### Finding the biaxial strain in the (001) plane that gives Co3Ag (Pmmm) a chosen strain normal to the plane

The question is this. At what biaxial strain in the (001) plane does the strain normal to the plane of Co3Ag (Pmmm) reach 4.236 %, within 0.400 %? We answer it with PBEsol calculations in VASP. Runs are only possible at -3, -1.5, +1.5 and +3 %.

We start at +3 %. The result is -2.795 %. So far the value is too low. Since a crystal that is stretched in a plane usually gets thinner across it, the search moves to +1.5 %. The result is -1.545 %.

The value moved towards the target but did not reach it. So we carry on to -1.5 %. It gives 2.102 %. A linear estimate from the last two points puts the target near -3.3 %. We run at -3 %, the closest setting on offer, and get 4.462 %. That is close enough to 4.236 %. The search stops after four runs.